## Finding the biaxial strain in the (001) plane that gives Mn2FeCo3Ni6 (Pmm2) a target density

Here we search for the biaxial strain in the (001) plane that brings the density of Mn2FeCo3Ni6 (Pmm2) to 8.59 g/cm³ within 0.01 g/cm³, using MEAM in LAMMPS. The available settings are -0.8, 0, +0.8 and +1.6 %, and no others can be used for a run.

We begin with +0.8 %, which gives 8.48 g/cm³.

At this point the value is too low. Recall that stretching a crystal usually lowers its density. Following this, we move to −0.8 %, which gives 8.59 g/cm³.

This matches the target of 8.59 g/cm³ within the tolerance, so the search stops after two runs.